Setting the density of CO2 (Pa-3) through the choice of pressure

At which pressure does the density of CO2 (Pa-3) come to 1.805 g/cm³, within 0.030 g/cm³? This is determined with HSE06+D3 in VASP. Calculations are available only at 0, 1.5, 3 and 6 GPa.

A first run at 0 GPa gives 1.597 g/cm³. As pressure raises the density and the result so far is too low, the search moves to 3 GPa, giving 1.958 g/cm³.

From a straight line through the last two results, the target lies at about 1.7 GPa. We run at 1.5 GPa, the nearest setting available, and obtain 1.821 g/cm³. This lies within tolerance, so the search stops after three runs.